Goal: a volume per atom of 25.93 Å³ for Ti2Ge2Te5 (P-3m1), within 0.02 Å³, by adjusting the strain along [11-20] under uniaxial stress. All runs use rev-vdW-DF2 in VASP 6.6.1. In this workflow I am limited to the settings 0, +1, +2 and +3 %.

The run at 0 % comes first and gives 25.84 Å³.

At this point the result was too low. It is known that stretching a crystal usually gives it more volume, so the next run used +1 % and gave 25.94 Å³. The search is complete after two runs, as the result falls within the tolerance.